### Screening crystals that contain cadmium for a specified longitudinal speed of sound

A crystal with a longitudinal speed of sound of 3.12 km/s, within 0.08 km/s, was sought among 13 crystals that contain cadmium. The longitudinal speed of sound was calculated for one candidate after another with MACE-MPA-0 in MACE.

For each candidate, the mean atomic mass, which was known beforehand, is given in the following table.

```json
[
  {"candidate": "Zn6Cd6Te2SeS9", "structure": "P31m", "mean atomic mass (u)": 70.4},
  {"candidate": "Ca2ZnCdO4", "structure": "Cm", "mean atomic mass (u)": 40.2},
  {"candidate": "Cd2TeS", "structure": "R3m", "mean atomic mass (u)": 96.1},
  {"candidate": "Mg6CdTe5Se2", "structure": "R3m", "mean atomic mass (u)": 75.3},
  {"candidate": "Cd6TeSe4S", "structure": "Cm", "mean atomic mass (u)": 95.8},
  {"candidate": "Cd2AsI", "structure": "R-3m", "mean atomic mass (u)": 106.7},
  {"candidate": "ZnCdSn2O6", "structure": "Cm", "mean atomic mass (u)": 51.1},
  {"candidate": "Nb2Cd3P4", "structure": "P-43m", "mean atomic mass (u)": 71.9},
  {"candidate": "ZnCdHgS3", "structure": "P3m1", "mean atomic mass (u)": 79.1},
  {"candidate": "CdCu2SnSe2S2", "structure": "Fmm2", "mean atomic mass (u)": 72.5},
  {"candidate": "CdSnAsP", "structure": "R3m", "mean atomic mass (u)": 84.3},
  {"candidate": "Ca3CdC4O12", "structure": "P-1", "mean atomic mass (u)": 23.6},
  {"candidate": "CdBi2O6", "structure": "P4_2/mnm", "mean atomic mass (u)": 69.6}
]
```

For crystals that contain cadmium, a higher mean atomic mass has been found in earlier results to go mostly with a lower longitudinal speed of sound. The choice was guided by this.

1. A value of 4.65 km/s was obtained for Nb2Cd3P4, the first candidate.
2. Too high a result was obtained, and the next candidate, Cd2AsI, was picked for its higher mean atomic mass of 106.7 u. Its result is 2.70 km/s.
3. A linear estimate from the last two results places the target at a mean atomic mass of about 99.2 u. The nearest remaining candidate is Cd2TeS, at 96.1 u, which gave 3.38 km/s.

Based on the runs so far and the rule that guided them, a mean atomic mass between 96.1 u and 106.7 u would be required. None of the remaining candidates lies in that interval, so the search has been ended. Cd2TeS came closest, at 3.38 km/s.